Lattice parameter b of crystals of space group P1 that contain nitrogen: locating a target value

Which of the 12 crystals of space group P1 that contain nitrogen has a lattice parameter b of 4.6743 Å, within 0.0500 Å, is found by calculating candidates in turn with LDA in CP2K.

Known in advance for every candidate: the mean atomic mass.

| candidate | mean atomic mass (u) |
|---|---|
| Al3InB2N6 | 25 |
| Al10GaInP6N6 | 30 |
| MgZn3Si2Ge2N8 | 33 |
| YScIn2N4 | 52 |
| Al3Ga2InN6 | 35 |
| Si3GeN4O2 | 24 |
| SiGe3N4O2 | 33 |
| ScAlGa2In2N6 | 44 |
| ZrSi2GeN4O2 | 31 |
| YAlIn2N4 | 50 |
| Mg3ZnSi2Ge2N8 | 28 |
| ScAl6Ga4InN12 | 32 |

In earlier results for crystals of space group P1 that contain nitrogen, the mean atomic mass and the lattice parameter b mostly rise together: a higher mean atomic mass, a larger lattice parameter b. This trend guides the search among the candidates.

ZrSi2GeN4O2 is calculated first and gives 5.4673 Å. Too high. Next is a crystal with a lower mean atomic mass, namely Al3InB2N6 (25 u), which gives 4.6758 Å. This is the crystal that was looked for. The search took two runs.